I went looking among 14 crystals that contain tungsten for one with a density of 8.237 g/cm³ (tolerance 0.100 g/cm³), running the unnamed code with rVV10 on one candidate after another. For guidance I used the known mean atomic mass of each candidate, given in this table.

| candidate | structure | mean atomic mass (u) |
|---|---|---|
| CrW2MoO12 | Cm | 44 |
| HfWTe2Se2 | P3m1 | 129 |
| ZrWSe3S | P-3m1 | 91 |
| WMoTe2Se2 | P3m1 | 115 |
| Nb3WTe4Se4 | P3m1 | 107 |
| ReWTe2Se2 | P3m1 | 131 |
| ZrWTe3S | P3m1 | 115 |
| TaWSe4 | P-6m2 | 113 |
| WTe2 | CdI2 type | 146 |
| W4Te3S5 | Cm | 107 |
| W3MoTe8 | P-6m2 | 139 |
| TiWMo2Te8 | Pmm2 | 120 |
| WSnTe2Se2 | P3m1 | 119 |
| VWTe3S | P3m1 | 108 |

The choice was guided by earlier results on crystals that contain tungsten: those with a higher mean atomic mass mostly also have a higher density. The first candidate was TiWMo2Te8. Its density is 7.434 g/cm³. As the last result was too low, the search moved to a higher mean atomic mass and took W3MoTe8 (139 u), giving 8.679 g/cm³. The last two points, on a straight line, suggest a mean atomic mass of about 132 u. Among those left, ReWTe2Se2 is nearest with 131 u. It came out at 9.022 g/cm³. With ReWTe2Se2 I ended up further from the target, which the rule of thumb didn't predict. Other factors besides mean atomic mass must matter. I kept going. We need a lower value, so we choose HfWTe2Se2 with its lower mean atomic mass of 129 u. It gives 8.219 g/cm³. So this one fits, and I did not need to look further.